**Target minimum direct gap of Zn2HgS3 (P3m1): scan over biaxial strain in the (0001) plane**

The question was at which biaxial strain in the (0001) plane the minimum direct gap of Zn2HgS3 (P3m1) would come to 0.420 eV, with a tolerance of 0.005 eV. Calculations with PBEsol in VASP 6.6.1 were used to answer it. Only the settings -1, -0.5, 0, +0.5 and +1 % were accessible to the calculations.

A first run was made at 0 %. It gave 0.374 eV. The value was below the target. Since a single run gave no direction, we tried +1 % next, which gave 0.418 eV. With this result inside the tolerance, the search was complete after two runs.